The target is a mean nearest-neighbour distance of 2.29 Å for Sc3In2N5 (Immm), within 0.01 Å, and the setting to find is the share of Sc replaced by Y. The runs used MACE-MPA-0 in MACE. The available settings for runs are 0, 33.3, 66.7 and 100 %, and no others.

I started at 0 %, which gives 2.27 Å. With the first run at the limit of the range giving a value that was too low, every remaining setting lies on one side of it. Next in line was 33.3 %, which gave 2.29 Å. That is within the tolerance of the target, so the search ends here.